Among 12 crystals of space group Imm2, one is to be found whose minimum direct gap equals 1.10 eV within a tolerance of 0.06 eV. The candidates are calculated one after another, with r2SCAN in the unnamed plane-wave code. The following values of the formation energy are available from earlier calculations.

```
candidate    formation energy (eV/atom)
LuYGa2O6                        -2.9250
AlIn2Sb2As                      -0.3018
Al3SbAsP                        -0.4982
Ba3In2S3O3                      -1.9249
GeBi2Te3Se                      -0.1015
Cd4HgS5                         -0.7043
Mg2Zn2CdTe5                     -0.7494
KYNiO3                          -2.1811
Al5As2P3                        -0.6976
Al5Sb2As3                       -0.4613
Al2GaB2As5                      -0.2115
Al4GaSb5                        -0.2584
```

Earlier results for crystals of space group Imm2 show that those with a higher formation energy mostly have a smaller minimum direct gap. This is used to guide the choice of the next candidate. Al3SbAsP is calculated first. The result is 1.58 eV. This is too high, so a crystal with a higher formation energy is taken next: GeBi2Te3Se, whose formation energy is -0.1015 eV/atom. It gives 0.20 eV. If the last two results are joined by a straight line, the target corresponds to a formation energy of roughly -0.3602 eV/atom. Among those not yet calculated, AlIn2Sb2As (-0.3018 eV/atom) is nearest, and the result is 0.43 eV. A value below the target calls for a crystal with a lower formation energy. The choice falls on Al5Sb2As3 (-0.4613 eV/atom), which yields 1.06 eV. This crystal meets the target within the tolerance, and no further candidates are examined after four runs.